The task is to tune the pressure for HfCo2 (cubic Laves) until its mean nearest-neighbour distance is 2.4970 Å, give or take 0.0020 Å. Each run is a PET-OMAD-S calculation in UPET. Runs are possible only at 0, 3, 6, 9 and 12 GPa.

At 0 GPa, the first run gives 2.5312 Å. We try 3 GPa next, because the value is too high and pressure usually brings the atoms closer together. The run gives 2.5195 Å. The linear estimate from the last two runs is about 8.8 GPa. We take 9 GPa, the closest available setting. The result is 2.4967 Å. That is close enough to 2.4970 Å. We stop here.